Out of 8 germanium-doped crystals, we look for a crystal whose substitution energy comes to 1.5 eV, allowing 0.1 eV. Its substitution energy is computed candidate by candidate with PBEsol in VASP.

From earlier calculations, we know the distance to the site's neighbours of each candidate. The values are collected in the table below.

| candidate | crystal structure | defect | mean distance to neighbours (Å) |
|---|---|---|---|
| Al2GaBSb4 | P3m1 | Ge-doped, cell of 32 atoms | 2.665 |
| GaIn2P3 | I-4m2 | Ge-doped, −1% biaxial strain in the (001) plane, cell of 30 atoms | 2.422 |
| ZrO2 | rutile | Ge-doped, cell of 24 atoms | 1.950 |
| WSi2 | I4/mmm | Ge-doped, cell of 27 atoms | 2.639 |
| Si3SnO8 | C2 | Ge-doped, cell of 24 atoms | 1.737 |
| P3N5 | Imm2 | Ge-doped, cell of 32 atoms | 1.796 |
| Na9Sb2P | Immm | Ge-doped, cell of 24 atoms | 3.367 |
| ZnCuAgSiTe4 | I-4 | Ge-doped, cell of 32 atoms | 2.641 |

Among germanium-doped crystals, a larger distance to the site's neighbours has mostly gone together with a lower substitution energy in earlier results, and the search uses this to decide which candidate to try. The first candidate is Ge-doped ZrO2, and its substitution energy comes out as 5.9 eV. Being above the target, the result points toward a larger distance to the site's neighbours, so we calculate Ge-doped Al2GaBSb4 (2.665 Å) and find 0.9 eV. The linear estimate based on the two most recent results is a distance to the site's neighbours of about 2.579 Å. Ge-doped WSi2 comes closest among the remaining crystals, at 2.639 Å, and gives 0.8 eV. With Ge-doped WSi2, the value moved away from the target rather than toward it. This shows that the distance to the site's neighbours is not the only factor, and the search goes on. Since the value lies below the target, we turn to a crystal with a smaller distance to the site's neighbours, namely Ge-doped GaIn2P3 with 2.422 Å, and obtain 1.5 eV. This crystal is therefore the one the search was looking for.